**Which of the point defects in crystals that contain germanium has the maximum gap near the Fermi level I was after**

I searched 10 point defects in crystals that contain germanium for a maximum gap near the Fermi level of 1.4 eV, with a tolerance of 0.1 eV, calculating one candidate at a time with PBE in VASP.

From earlier calculations I already had the distance to the site's neighbours of each candidate:

| candidate | crystal structure | defect | mean distance to neighbours (Å) |
|---|---|---|---|
| GeSnTeS | R3m | P-doped, cell of 28 atoms | 2.79 |
| Si2GeSnO8 | Cmm2 | Ga-doped, cell of 24 atoms | 1.98 |
| Ge3TeSeS | Cm | Sb-doped, cell of 24 atoms | 2.77 |
| MgZnGe2O6 | R3 | Ag-doped, cell of 40 atoms | 2.26 |
| CdCu2GeS4 | Pmn2_1 | Te-doped, cell of 32 atoms | 2.62 |
| Si6GeC5 | P31m | N-doped, cell of 36 atoms | 1.92 |
| Si3Ge | P-4m2 | Ga-doped, cell of 32 atoms | 2.41 |
| GeC | zinc blende | Ga-doped, cell of 32 atoms | 2.27 |
| Hf2SiGeO8 | I-4 | 6.25% N | 1.83 |
| Ge3N4 | Fd-3m | Al-doped, cell of 28 atoms | 1.92 |

For point defects in crystals that contain germanium, earlier results show that those with a larger distance to the site's neighbours mostly have a smaller maximum gap near the Fermi level, so I used that to guide the choice.

The first candidate is Hf2SiGeO8 with 6.25% N, and its maximum gap near the Fermi level comes out as 2.8 eV. This is too high, so a crystal with a larger distance to the site's neighbours is next: Ga-doped Si3Ge, with 2.41 Å. It gives 0.3 eV. A straight line through the last two results puts the target at a distance to the site's neighbours of about 2.15 Å. Of the candidates left, Ag-doped MgZnGe2O6 comes nearest with 2.26 Å, and it gives 1.4 eV. That matches 1.4 eV, so this is the crystal I was after, found in three runs.